**Zr3Sn (Fm-3m): adjusting strain along [111] under uniaxial stress to reach a wanted density**

For Zr3Sn (Fm-3m), we look for the strain along [111] under uniaxial stress that brings the density to 7.223 g/cm³, allowing a tolerance of 0.007 g/cm³. Each run is a calculation with r2SCAN in the unnamed plane-wave code. The calculations are limited to a fixed set of settings, namely 0, +1.5, +3 and +4.5 %, and no values in between are available.

At +3 %, the starting point, the result is 7.269 g/cm³. The value so far is too high. Since stretching a crystal usually lowers its density, the next setting should lie on the side this indicates, and so we take +4.5 %, which gives 7.219 g/cm³. That lies within the tolerance of the target, so the search ends here. An interpolation between the runs places exactly 7.223 g/cm³ at roughly +4.38 %.